Calculations with PBE in VASP 6.6.1 were used to determine the pressure at which the volume per atom of Zn3GaInO6 (R3m) reaches 11.9 Å³, within 0.1 Å³. No settings other than 0, 5, 10 and 15 GPa were considered in the calculations.

First, a run at 0 GPa is performed, giving 12.3 Å³. The next run used 10 GPa, which gave 11.6 Å³. This setting was chosen on the side indicated by physics, since pressure lowers the volume per atom and the preceding value was too high.

A straight line through the last two runs reaches the target at about 5.7 GPa. The nearest available setting is 5 GPa, which gives 11.9 Å³. The target 11.9 Å³ is thereby reached within the tolerance, and no further runs were made.